Calculations with PBEsol in GPAW are run on 10 crystals with the cubic perovskite structure in turn. The aim is a bulk modulus of 74.6 GPa. The tolerance is 7.0 GPa. For each candidate, the formation energy is already known from earlier calculations. The table shows these values.

```
candidate,formation energy (eV/atom)
SrCuH3,-0.377
BaTaO3,-2.957
HfGeO3,-2.137
BaVO3,-2.742
KCoF3,-2.123
RbCdBr3,-1.333
KPbCl3,-1.443
TiGeO3,-2.050
BaNbO3,-2.955
SnSiO3,-1.844
```

The choice of candidates is guided by earlier results for crystals with the cubic perovskite structure. In these, the bulk modulus is mostly lower when the formation energy is higher. SnSiO3 is calculated first. It gives 221.6 GPa. The value exceeds the target. A crystal with a higher formation energy is chosen next: SrCuH3, at −0.377 eV/atom. It gives 75.6 GPa. Its result matches the target of 74.6 GPa within the tolerance. This crystal is the one sought.